## Selecting from crystals that contain lead by net spin moment per atom

There are 8 crystals that contain lead to choose from. The aim is a net spin moment per atom of 0.958 μB, within 0.040 μB. Candidates are calculated one after the other with MS2 in VASP. The geometries were not relaxed with the same method. They had been relaxed with PBEsol in advance.

We begin with known results. Earlier calculations provide the density of states near the Fermi level of each candidate, as listed below.

| candidate | structure | DOS within 0.2 eV of the Fermi level (states/eV per atom) |
|---|---|---|
| LuFe2Pb2 | I4/mmm | 0.7 |
| TiVCu3Pb3 | P4mm | 0.6 |
| MnCoPb | half-Heusler | 1.1 |
| Fe3Pb2 | R-3m | 0.4 |
| LaFe2Pb2 | I4/mmm | 0.6 |
| MnGa2PbO6 | P-6m2 | 0.1 |
| ZrRuPb2O6 | Amm2 | 0.2 |
| Co3Pb2 | R-3m | 0.4 |

We draw on earlier results for crystals that contain lead. In these, a higher density of states near the Fermi level usually comes with a larger net spin moment per atom. The search is guided accordingly.

First, Co3Pb2 is calculated. Its net spin moment per atom is 0.907 μB. The value is too low. A higher density of states near the Fermi level is called for, so TiVCu3Pb3 comes next (0.6 states/eV per atom). The result is 0.357 μB. Contrary to the guide, TiVCu3Pb3 took us further from the target. Evidently the density of states near the Fermi level does not decide everything. We go on. Since the value falls short of the target, the next candidate should have a higher density of states near the Fermi level. I chose MnCoPb (1.1 states/eV per atom) and obtained 1.915 μB. On a linear estimate, the target corresponds to a density of states near the Fermi level of about 0.8 states/eV per atom. The nearest remaining candidate is LuFe2Pb2, with a density of states near the Fermi level of 0.7 states/eV per atom. It yields 0.937 μB. This meets the target. The value for LuFe2Pb2 is 0.937 μB, close enough to 0.958 μB. The search took four runs.